We look for the thickness of a film with (11-20) faces that gives TiW2CN2 (P-6m2) a mean nearest-neighbour distance of 2.0480 Å, within 0.0020 Å, using PBEsol calculations in the unnamed plane-wave code. The available runs cover 4.3, 5.7, 7.2 and 8.6 Å and nothing in between.

Starting from 8.6 Å, the calculation gives 2.0815 Å. The search began at one boundary of the settings, where the value proved too high. Moving to the only side left, it tries 7.2 Å and finds 2.0713 Å. The direction was right, but the step was too short. A run at 5.7 Å, further along, yields 2.0485 Å. The value meets the target of 2.0480 Å within the tolerance. The search is complete after three runs.

Listed below, in order of execution, are the runs that the text has just walked through.

| thickness (Å) | mean nearest-neighbour distance (Å) |
|---|---|
| 8.6 | 2.0815 |
| 7.2 | 2.0713 |
| 5.7 | 2.0485 |